# Finding the biaxial strain in the (100) plane that gives CaZrPd4P4 (C2/m) a chosen strain normal to the plane

The question is this. At which biaxial strain in the (100) plane does the strain normal to the plane of CaZrPd4P4 (C2/m) reach 0.7 %, within 0.1 %? We answer it with calculations using PET-OMat-S in UPET. The choice is restricted. Runs are possible at -1, -0.5, +0.5 and +1 %, and not at values in between.

The first run, at −1 %, gives 1.3 %.

Here the result is too high. Since a crystal that is stretched in a plane usually gets thinner across it, we can tell where to look rather than guess. The next run uses +0.5 %, and it yields −0.5 %.

A linear estimate from the last two runs puts the target at about −0.50 %. The closest setting we can use is −0.5 %, and it gives 0.7 %.

We are now within the tolerance, and the search is complete.

All runs mentioned above are shown in the table below. Their order follows the order of the work.

| strain (%) | normal strain (%) |
|---|---|
| −1 | 1.3 |
| 0.5 | −0.5 |
| −0.5 | 0.7 |